At which shear strain between [001] and [100] does the maximum zone-centre phonon frequency without LO shift of BN (Fmm2) reach 1379 cm⁻¹, within 2 cm⁻¹? We answer this with r2SCAN+rVV10 calculations in VASP. Runs can be performed at 0, +2.25, +4.5 and +6.75 %, but not at any intermediate setting.

Starting at +4.5 %, we obtain 1392 cm⁻¹. That is above the target. A second run, at +2.25 %, gives 1379 cm⁻¹ and shows the direction. This is within the tolerance, so the search ends here after two runs.